# A crystal among crystals of space group R-3m that contain fluorine with the target density

Here is how I searched 13 crystals of space group R-3m that contain fluorine for a density of 5.0 g/cm³, to within 0.2 g/cm³. Each candidate was calculated separately with WC in SIESTA 5.4.2.

The mean atomic mass is already known for every candidate, and I list it below.

| candidate | mean atomic mass (u) |
|---|---|
| BaGeF6 | 40 |
| K4LiF5 | 26 |
| Cd2NF | 64 |
| Au2O3F | 77 |
| BaPbF6 | 57 |
| LaOF | 58 |
| LiAg4F5 | 53 |
| Rb4LiF5 | 44 |
| LuSF | 75 |
| LuTeF | 107 |
| CaPbF4 | 54 |
| LiIn4F5 | 56 |
| Na4LiF5 | 19 |

For crystals of space group R-3m that contain fluorine, previous results suggest that a higher mean atomic mass tends to mean a higher density, and I picked candidates accordingly.

First up was LuSF, at 7.0 g/cm³. Too high. Next I took CaPbF4, whose mean atomic mass is lower (54 u), and got 5.9 g/cm³. Joining the last two results with a straight line, I expected the target at a mean atomic mass of roughly 37 u. So I took BaGeF6 (40 u) and got 4.9 g/cm³. That makes this the crystal I was after, matching 5.0 g/cm³ closely enough.